Locating a chosen change in volume per atom among point defects in crystals that contain arsenic

The goal is a crystal with a change in volume per atom of 1.11 %, within 0.20 %. The candidates are 11 point defects in crystals that contain arsenic. We compute them one after another with PBE in VASP. Known values of the distance to the site's neighbours, from earlier calculations, are listed for each candidate in the table.

```
candidate,crystal structure,defect,mean distance to neighbours (Å)
Al5GaAs6,Cm,"Ge-doped, cell of 36 atoms",2.4596
Al2Ga2InAs5,Imm2,"Sn-doped, cell of 30 atoms",2.6945
AlIn2Sb2As,Imm2,"Zn-doped, −4.5% biaxial strain in the (001) plane, cell of 30 atoms",2.5777
GaIn2As3,I-4m2,10% Sn,2.6822
Ga3In3AsP5,Cm,11.1% Zn,2.4358
ZrAs,P6_3/mmc,25% P,2.5983
LaIr2As2,P4/nmm,"Ge-doped, cell of 30 atoms",2.5607
Al3In3As5P,P3m1,"Fe-doped, cell of 36 atoms",2.4547
Ga2InSb2As,P3m1,"Te-doped, cell of 24 atoms",2.8783
InAs,zinc blende,"Al-doped, cell of 32 atoms",2.5159
AlGa2As3,Imm2,"Sn-doped, cell of 30 atoms",2.6803
```

The choice of candidates follows a trend in earlier results for point defects in crystals that contain arsenic. There, a larger distance to the site's neighbours mostly comes with a larger change in volume per atom.

We start with Sn-doped Al2Ga2InAs5, which gives 2.59 %. The value lies above the target, so we move to a smaller distance to the site's neighbours. Zn-doped AlIn2Sb2As has 2.5777 Å and gives -0.02 %. Fitting a straight line to the last two results gives a distance to the site's neighbours of about 2.6283 Å. Of the candidates left, ZrAs with 25% P lies closest with 2.5983 Å. The calculation returns -2.71 %. Contrary to the trend, ZrAs with 25% P takes us further from the target. This shows that the distance to the site's neighbours does not decide everything. We continue. Since the value is below the target, we try GaIn2As3 with 10% Sn, with a larger distance to the site's neighbours of 2.6822 Å. This gives 0.97 %. It matches 1.11 % within the tolerance. The search ends after four runs.